At which biaxial strain in the (001) plane would the volume per atom of ZrSiGe2O8 (Cmmm) come to 9.90 Å³, within 0.02 Å³? This was determined by PET-MAD-S 1.6+D3(BJ) calculations in UPET. Runs were possible only at the following settings: -1.6, -0.8, 0, +0.8 and +1.6 %.

Starting at 0 %, the calculated value was 9.69 Å³. At this point the result was too low. It is known that stretching a crystal usually gives it more volume. The search therefore moved to +0.8 %, which gave 9.80 Å³. A linear estimate from the last two runs put the target at about +1.53 %, so the next run was made at the nearest available setting, +1.6 %. It gave 9.91 Å³. With the result within the tolerance around the target of 9.90 Å³, the search was complete after three runs.